At which pressure does the change in volume per atom of MgCu2 (cubic Laves) reach −12.8 %, within 0.4 %? Calculations with PBEsol in Quantum ESPRESSO answer this. We can compute the crystal only at 5, 10, 15 and 20 GPa.

We start at 15 GPa and obtain −10.4 %. We are above the target but cannot yet tell which way to move, so the next run uses 20 GPa and returns −12.7 %. This one is within the tolerance, and the search finishes.